This problem asks for the biaxial strain in the (001) plane that brings the volume per atom of Fe5SiB2 (I4/mcm) to 9.482 Å³, within 0.010 Å³. Each run is a PET-OMat-S calculation in UPET 0.3.1. Runs are possible at -2.4, -1.6, -0.8 and 0 %, and at no intermediate or other setting.

The first run, at −0.8 %, gives 9.619 Å³. It is known that stretching a crystal usually gives it more volume. As the value so far is too high, the next setting lies on the side this indicates, and the run at −2.4 % gives 9.487 Å³. This is within the tolerance, and the search ends here.